**Screening crystals of four elements by density**

There are 10 crystals of four elements to choose from, and the one wanted has a density of 6.73 g/cm³, to within 0.20 g/cm³. Its density is found by calculations with PBEsol in the unnamed code, done for one candidate after another. The table below lists the known mean atomic mass for each of the candidates.

```
candidate,mean atomic mass (u)
HfTi2C2N (I4mm),52
Li2CuPS4 (I-4),30
Mg3Zn2CdO6 (P31m),34
Mg2CdHg3O6 (R3),72
Zr2HfTaFe8 (P3m1),82
Sr2MnPbO6 (P-3m1),53
CdPbSeS (P4/mmm),108
ZrPdSi2Ge2 (C2),67
La2Co2Se2O3 (I4/mmm),67
MgZnSeS (Cc),50
```

Earlier results for crystals of four elements show that those with a higher mean atomic mass mostly also have a higher density. This was used to guide the choice of candidates. For the first candidate, MgZnSeS, the calculated density is 3.71 g/cm³. Since the result is below the target, a crystal with a higher mean atomic mass is chosen next. This is Zr2HfTaFe8, whose mean atomic mass is 82 u, and it gives 10.24 g/cm³. The value is too high. The next choice is therefore Sr2MnPbO6, which has a lower mean atomic mass of 53 u, and its result is 6.02 g/cm³. The result lies below the target, so ZrPdSi2Ge2 is tried next, as its mean atomic mass is higher (67 u). It gives 6.85 g/cm³. Since this lies within the tolerance, this crystal is the one being searched for.